Search among 11 crystals that contain phosphorus for a band gap of 0.79 eV within 0.05 eV, calculating one candidate at a time with PBEsol in GPAW with local orbitals. Structures were relaxed beforehand with PBE. Mean atomic mass is known for all candidates and listed here:

```
candidate     structure  mean atomic mass (u)
NaLiNbPS6            R3                    35
AlGa2As2P          P3m1                    58
AlGa3As2P2   I2_12_12_1                    56
Au2GeP2            Cmcm                   106
Ga4Sb2AsP            P1                    79
Sc2BeP2Te         P-6m2                    48
AlGa5P6              Cm                    47
Au2SiP2            Cmcm                    97
Al3In3Sb4P2          Cm                    81
BeCdSi2P4           I-4                    38
LiAu2P2          I4/mmm                    93
```

Among crystals that contain phosphorus, a higher mean atomic mass has mostly gone with a smaller band gap in earlier results. The choice follows this. First candidate: AlGa3As2P2, band gap 1.11 eV. This is too high, so a crystal with a higher mean atomic mass is taken next: AlGa2As2P, whose mean atomic mass is 58 u. It gives 0.76 eV. This crystal meets the target of 0.79 eV within tolerance. Search ends.